Among 11 films with (11-20) faces, we looked for a crystal whose surface energy came to 1.50 J/m², to within 0.05 J/m², running PET-OMAD-S in UPET 0.3.1 for one candidate at a time. Here is the mean nearest-neighbour distance for each candidate, as known from earlier calculations.

```json
[
  {"candidate": "Hg2SeS(11-20)", "crystal structure": "P3m1", "film": "4.2 Å", "mean nearest-neighbour distance (Å)": 2.48},
  {"candidate": "SnPbTeS(11-20)", "crystal structure": "R3m", "film": "4.4 Å", "mean nearest-neighbour distance (Å)": 2.73},
  {"candidate": "MgZn2SeS2(11-20)", "crystal structure": "P3m1", "film": "4.0 Å", "mean nearest-neighbour distance (Å)": 2.30},
  {"candidate": "InAlN2(11-20)", "crystal structure": "P3m1", "film": "6.6 Å", "mean nearest-neighbour distance (Å)": 1.90},
  {"candidate": "PdPtTe2(11-20)", "crystal structure": "P-3m1", "film": "8.4 Å", "mean nearest-neighbour distance (Å)": 2.68},
  {"candidate": "NbVN2(11-20)", "crystal structure": "P3m1", "film": "4.7 Å", "mean nearest-neighbour distance (Å)": 1.90},
  {"candidate": "CdSnAs2(11-20)", "crystal structure": "R-3m", "film": "6.0 Å", "mean nearest-neighbour distance (Å)": 2.69},
  {"candidate": "MgZnS2(11-20)", "crystal structure": "R3m", "film": "3.9 Å", "mean nearest-neighbour distance (Å)": 2.26},
  {"candidate": "Sn3Te2Se(11-20)", "crystal structure": "P-3m1", "film": "6.7 Å", "mean nearest-neighbour distance (Å)": 2.95},
  {"candidate": "AlCu(11-20)", "crystal structure": "WC type", "film": "13.8 Å", "mean nearest-neighbour distance (Å)": 2.49},
  {"candidate": "MoSiC2(11-20)", "crystal structure": "R3m", "film": "6.2 Å", "mean nearest-neighbour distance (Å)": 1.87}
]
```

Earlier results for films with (11-20) faces showed that those with a larger mean nearest-neighbour distance mostly had a lower surface energy. We used that to guide the choice.

First up was Sn3Te2Se(11-20). Its surface energy was 0.53 J/m². That was too low, so the next crystal had a smaller mean nearest-neighbour distance. It was Hg2SeS(11-20), with 2.48 Å, and it gave 0.14 J/m². For Hg2SeS(11-20) the value went the wrong way, which showed that mean nearest-neighbour distance did not tell the whole story. The search continued. With the result below the target, we chose MoSiC2(11-20), which had a smaller mean nearest-neighbour distance at 1.87 Å, and got 2.15 J/m². Since the result was above the target, we moved to a larger mean nearest-neighbour distance and took MgZnS2(11-20) (2.26 Å), which gave 0.46 J/m². With the result below the target, we chose InAlN2(11-20), which had a smaller mean nearest-neighbour distance at 1.90 Å, and got 1.49 J/m². That matched the target of 1.50 J/m², and the search ended after five runs.